### Finding the biaxial strain in the (110) plane that gives K3As (Fm-3m) a chosen minimum direct gap

This search concerns K3As (Fm-3m). We want its minimum direct gap to come to 2.957 eV, within 0.020 eV, by choosing the biaxial strain in the (110) plane. Each setting is calculated with GLLB-SC in GPAW 26.7.0. The crystal structures were relaxed beforehand with PBEsol. Only a fixed set of settings is available. These are -1, 0, +1 and +2 %.

A first run at 0 % gives 2.921 eV. The value falls short of the target. A second run is needed to see the trend. At +1 % we get 2.785 eV.

The result moved away from the target. We therefore try -1 %, in the other direction. The result is 2.962 eV. The tolerance is met. The search took three runs in total. To hit exactly 2.957 eV, the setting would be about -0.88 %. This follows from interpolation between the runs.